## Search over pressure for a chosen density in Cs2HgBiF6 (Fm-3m)

The density of Cs2HgBiF6 (Fm-3m) is to be brought to 6.50 g/cm³ (tolerance 0.03 g/cm³) by varying the pressure. Each run uses PBEsol in GPAW. Available settings for the runs: 0, 1, 2, 3 and 4 GPa. No other values can be run.

Starting at 0 GPa, the result is 5.98 g/cm³. Current value: too low. Since pressure raises the density, the next setting is 2 GPa. Result: 6.28 g/cm³. The last two runs, joined by a straight line, put the target near 3.5 GPa. At 3 GPa, the nearest setting, the result is 6.41 g/cm³. From a linear estimate through the last two points, the target lies at about 3.7 GPa. The nearest setting available is 4 GPa, which gives 6.52 g/cm³. The target was 6.50 g/cm³, and this result is within tolerance. Done.